For BaSnO3 (cubic perovskite), the minimum direct gap should reach 3.007 eV, within 0.070 eV. The task is to find the pressure at which this happens. Each run is an HSE06@PBE calculation in GPAW. Before these calculations, all structures were relaxed with PBEsol. The calculations can only be done at 0, 5, 10 and 20 GPa.

I started at 5 GPa. This gives 3.421 eV.

This is too high. One result is not enough to tell which way to change the setting. I therefore tried 0 GPa, which gives 3.010 eV. At 0 GPa, the value is 3.010 eV. This counts as a match for 3.007 eV. In total, two runs were made.